We looked for a Fermi velocity of 8.701 ×10⁵ m/s, within 0.200 ×10⁵ m/s, among 11 crystals that contain boron. One candidate at a time was calculated with LDA in GPAW 26.7.0. Structural relaxation was carried out earlier with a separate method, r2SCAN. The following table lists the mean atomic mass, which is known for every candidate.

```
candidate,structure,mean atomic mass (u)
BP,rock salt,20.9
InBSbAs,Pmm2,80.6
ZrBeB,P-6m2,37.0
MgB2,P6/mmm,15.3
AlBSbAs,R3m,58.6
B2PN,P-3m1,16.7
BP,NiAs type,20.9
InBSb2,C222,92.3
InBSb2,P3m1,92.3
MoB2,P6/mmm,39.2
TaB2,P6/mmm,67.5
```

Among crystals that contain boron, a higher mean atomic mass mostly goes with a lower Fermi velocity, according to earlier results. We use this to guide the search.

For the first candidate, InBSb2 (C222), the Fermi velocity came out as 7.507 ×10⁵ m/s. Since the value was below the target, we chose a crystal with a lower mean atomic mass. The choice was InBSbAs, at 80.6 u, which gave 6.358 ×10⁵ m/s. The value for InBSbAs moved away from the target, which the rule of thumb did not predict. Other factors besides the mean atomic mass are involved. With the result below the target, we turned to AlBSbAs, whose mean atomic mass of 58.6 u is lower. It yielded 3.922 ×10⁵ m/s. The result for AlBSbAs moved away from the target, against the rule of thumb. So the mean atomic mass is not all that counts. Since the value was below the target, we chose a crystal with a lower mean atomic mass. The choice was MgB2, at 15.3 u, which gave 8.793 ×10⁵ m/s. It is therefore the crystal that was looked for. The search required four runs.